## Which share of Hf replaced by Zr gives the target longitudinal speed of sound for HfNiSn (half-Heusler)

I searched for the share of Hf replaced by Zr that gave HfNiSn (half-Heusler) a longitudinal speed of sound of 5.00 km/s within 0.03 km/s, calculating each setting with PBEsol in VASP 6.6.1. Runs were possible at 0, 25, 50, 75 and 100 % and at no other settings.

My first run was at 0 %. It gave 4.85 km/s. The result from the first run, made at an end setting, was too low. Because no setting existed past that end, the search could only continue in one direction, and 50 % gave 5.14 km/s. The last two runs, joined by a straight line, pointed to about 26 %. The closest setting I could use was 25 %, and it gave 4.99 km/s. The result was within the tolerance, which ended the search after three runs.